Among 11 crystals that contain phosphorus, we want one whose phonon-limited hole mobility at 300 K comes to 102.11 cm²/(V s), within 20.00 cm²/(V s). Calculations run one candidate at a time with r2SCAN in VASP 6.6.1. The mobility also draws on other calculations: HSE06 bands from VASP, and GGA electron–phonon couplings from Quantum ESPRESSO.

For each candidate, the effective hole mass from earlier calculations is as follows.

\begin{tabular}{lrr}
\hline
candidate & structure & hole mass (mₑ) \\
\hline
AlIn2AsP2 & I-4m2 & 0.2 \\
AlGa2P3 & I-4m2 & 0.3 \\
Al2PN & Pmc2\_1 & 0.4 \\
Al3SbAsP & Imm2 & 0.3 \\
ScPdP & half-Heusler & 0.2 \\
Al3AsP2 & I-4m2 & 0.3 \\
GaInAsP & Pmm2 & 0.1 \\
Al2GaAsP2 & I-4m2 & 0.3 \\
Ga2BP3 & I-4m2 & 0.2 \\
Ga3AsP2 & I-4m2 & 0.2 \\
Sr2AuP & Heusler & 0.2 \\
\hline
\end{tabular}

Past results for crystals that contain phosphorus point the way: a larger effective hole mass has mostly come with a lower phonon-limited hole mobility at 300 K, and the choice follows from that.

The search begins with Al3AsP2. Its phonon-limited hole mobility at 300 K is 150.61 cm²/(V s). Being too high, this points towards a larger effective hole mass. The candidate Al2PN, with an effective hole mass of 0.4 mₑ, gives 115.13 cm²/(V s). With that, the crystal we were after is found, after two runs.